This part concerns Mg3ZnSeS3 (Pmm2). Using PBEsol calculations in VASP 6.6.1, I search for the biaxial strain in the (001) plane at which its maximum zone-centre phonon frequency without LO shift is 356.17 cm⁻¹, give or take 0.50 cm⁻¹. I can only run calculations at the following settings: -3, -2, -1 and 0 %.

My first calculation was at -2 %. The result is 359.36 cm⁻¹. This is too high. One run does not tell me which direction to go, so I made a second run at -1 %, which gives 356.37 cm⁻¹. With that, the target of 356.17 cm⁻¹ is met within the tolerance, after two runs in total.